Tuning the mean nearest-neighbour distance of Si3GeSnC3 (P3m1) through the pressure

This search looks for the pressure that gives Si3GeSnC3 (P3m1) a mean nearest-neighbour distance of 1.9811 Å, within 0.0020 Å. Each run is a calculation with TPSS in VASP. Runs were possible at a fixed set of values, namely 0, 3, 6, 9 and 12 GPa.

The search begins at 0 GPa, which gives 1.9927 Å. A known effect guides the next step: pressure usually brings the atoms closer together. The value so far is too high. So the search moves to 6 GPa. That run gives 1.9696 Å.

Following a straight line through the last two points leads to about 3.0 GPa. The nearest setting on offer is 3 GPa, and it yields 1.9807 Å. The value falls within the tolerance. With three runs, the search is complete.

All of the calculations described so far appear below. They are listed in the order they were run.

```
pressure (GPa),mean nearest-neighbour distance (Å)
0,1.9927
6,1.9696
3,1.9807
```